# Finding the biaxial strain in the (001) plane at which RuGe2 (Cmce) attains a chosen mean nearest-neighbour distance

Using PBEsol in Quantum ESPRESSO 7.5, I searched for the biaxial strain in the (001) plane at which the calculated mean nearest-neighbour distance of RuGe2 (Cmce) equals 2.514 Å to within 0.001 Å. Calculations can be carried out only at the following settings: -2, -1, 0, +1 and +2 %.

I began at 0 % and obtained 2.519 Å. It is known that stretching a crystal usually moves its atoms apart. As my value so far was too high, I moved to -2 %, where the calculation gave 2.510 Å. A straight line through the last two runs reaches the target at about -1.1 %. The nearest available setting is -1 %, which gave 2.514 Å. The result agrees with the target within the tolerance, and the search was complete after three runs.